## Matching a target band gap within a set of crystals of three elements

The question is which of 12 crystals of three elements reaches a band gap of 0.7 eV within 0.1 eV. Calculations with mBJ in VASP address one candidate at a time. The calculations use structures relaxed earlier with r2SCAN.

Known mean atomic mass for all candidates:

```
candidate  structure  mean atomic mass (u)
SrBi2O6        P-31m                    67
RbCuO         I4/mmm                    55
Zn6SeS5         P3m1                    53
ZnAl2Se4         I-4                    62
AlIn2Sb3        P3m1                   104
BePbS2          P3m1                    70
Al3InN4           Cm                    31
Pb4Te3Se        C2/m                   161
SnSiO4          P2_1                    35
SrCu2O2     I4_1/amd                    49
Cs3TaO8        I-42m                    59
Ga2InN3           R3                    49
```

The choice relies on earlier results for crystals of three elements: where the mean atomic mass is higher, the band gap is mostly smaller.

Candidate 1, ZnAl2Se4: band gap 3.4 eV.

Above target. AlIn2Sb3, whose mean atomic mass is higher at 104 u, gives 0.7 eV.

This crystal satisfies the search for 0.7 eV. Total: two runs.